Which of these 11 crystals of space group R3m has a Debye temperature of 260 K, within 20 K? To answer that, the candidates were calculated one at a time with SevenNet-0+D3(BJ) in SevenNet 0.13.0. For each candidate, the mean atomic mass is already known, as listed below.

| candidate | mean atomic mass (u) |
|---|---|
| Al5As4P | 47 |
| Mg2Zn2CdO5 | 37 |
| Al2Ga2SbAs3 | 67 |
| Si6GeC7 | 23 |
| AlGa4P5 | 46 |
| Y2ScInN4 | 49 |
| Sc2Sb2Te5Se | 105 |
| Mg2Zn3Cd2Te7 | 97 |
| Sb2As2Te5Se | 111 |
| AlHgAsSe | 95 |
| AlGa4N5 | 38 |

A helpful pattern from earlier work on crystals of space group R3m is that those with a higher mean atomic mass mostly have a lower Debye temperature. We can use that to decide which candidate to try.

For the first run I took Mg2Zn3Cd2Te7, and the result is 161 K.

Too low, so the next choice is a crystal whose mean atomic mass is lower. That is AlHgAsSe, at 95 u, and it comes out at 195 K.

This is less than the target, which points toward a lower mean atomic mass. Al2Ga2SbAs3, with 67 u, gives 255 K.

That is close enough to 260 K, so the search stops with this crystal.